### Finding the pressure at which GePb5C4 (R3m) reaches a set lattice parameter a

Goal: the pressure at which the lattice parameter a of GePb5C4 (R3m) reaches 3.766 Å, within 0.004 Å. Calculations use MACE-MPA-0 in MACE. Calculations can be done for 0, 1.5, 3 and 6 GPa and for no other settings.

The first run is at 0 GPa. It gives 3.789 Å.

The result is too high. From physics, pressure usually shortens the lattice parameters. That points to 3 GPa as the next setting. 3 GPa gives 3.743 Å.

The last two points on a straight line give about 1.5 GPa for the target. The run goes to 1.5 GPa, the nearest option, and gives 3.765 Å.

This is within the tolerance. The search ends here.